## Finding the biaxial strain in the (111) plane that gives Cr3Ge (Cu3Au type) a chosen density

The question now is at which biaxial strain in the (111) plane the density of Cr3Ge (Cu3Au type) reaches 8.042 g/cm³, to within 0.010 g/cm³. I answer it with r2SCAN calculations in VASP. Runs are possible at -2.25, -1.5, -0.75 and 0 %, and at no other settings.

Starting at 0 %, I find 7.902 g/cm³. I have a value that is too low. Because stretching a crystal usually lowers its density, the next setting to try is -0.75 %, and it yields 7.970 g/cm³.

From a straight line through the two latest points I estimate about -1.54 %. So I run at -1.5 %, the nearest setting available, and find 8.036 g/cm³. This is close enough to the target of 8.042 g/cm³, and the search ends after three runs.